The question considered here is which biaxial strain in the (001) plane gives SnO2 (I4_1/amd) a static permittivity of 10.04, to within 0.05. It is answered with PBEsol calculations carried out in the unnamed plane-wave code. The set of settings at which calculations were possible is limited to -1.2, 0, +1.2 and +2.4 %.

A first run is made at 0 %, giving 9.76.

This falls below the target. A second calculation, at +1.2 %, is needed to determine the direction of change, and it gives 10.04.

This value meets the target of 10.04 within the tolerance, so no further runs are required.